Among 11 crystals with the rock-salt structure, one with a volume per atom of 23.0 Å³ within 0.7 Å³ is sought. Each candidate is calculated separately using PET-OMat-S in UPET.

The table lists the mean atomic mass of the candidates, which is already available.

| candidate | mean atomic mass (u) |
|---|---|
| CrC | 32.0 |
| MoC | 54.0 |
| FeTe | 91.7 |
| RuSi | 64.6 |
| LuN | 94.5 |
| PtH | 98.0 |
| DyBi | 185.7 |
| HoSe | 122.0 |
| InN | 64.4 |
| WC | 97.9 |
| InSe | 96.9 |

The choice was guided by earlier results for crystals with the rock-salt structure, in which a higher mean atomic mass mostly comes with a larger volume per atom.

1. The search begins with FeTe, which gives 20.1 Å³.
2. Because the result is too low, WC is calculated next, as its mean atomic mass of 97.9 u is higher. It gives 10.5 Å³.
3. For WC, the result moved away from the target despite the rule of thumb. This indicates that mean atomic mass alone is not decisive. Since the value is too low, the next candidate should have a higher mean atomic mass. DyBi (185.7 u) is chosen and gives 31.7 Å³.
4. Since the value is too high, the next candidate should have a lower mean atomic mass. HoSe (122.0 u) is chosen and gives 23.5 Å³.

HoSe meets the target with 23.5 Å³.